The question for this part of the work was at what pressure the volume per atom of Ni2CuSn (F-43m) comes to 13.051 Å³, within 0.030 Å³. We answered it with PET-OMat-S calculations in UPET. Our runs are restricted to 0, 2, 4, 6 and 8 GPa, which means any answer must come from among these points.

At 0 GPa, the first calculation returned 13.385 Å³.

Since pressure lowers the volume per atom, and the value found so far was too high, the search shifted to 4 GPa, where the result was 13.048 Å³. The result matches the target of 13.051 Å³ within the tolerance, and with two runs made the search was finished.